Target minimum direct gap for W2TeSe3 (P3m1): search over biaxial strain in the (0001) plane

This search targets a minimum direct gap of 1.12 eV, within 0.01 eV, for W2TeSe3 (P3m1), varying the biaxial strain in the (0001) plane. All runs use r2SCAN in VASP 6.6.1. The calculations used structures previously relaxed with rev-vdW-DF2. Runs can be performed at -0.5, 0, +0.5 and +1 %, and at no other setting.

The search starts at 0 %, with a result of 1.19 eV. This is above the target, and a single run does not show which way to go, so a second run is made at -0.5 %. It gives 1.26 eV. A linear estimate based on the last two runs points to about +0.50 %, and the nearest available setting, +0.5 %, yields 1.12 eV. The deviation from the target is within the tolerance. The search therefore ends.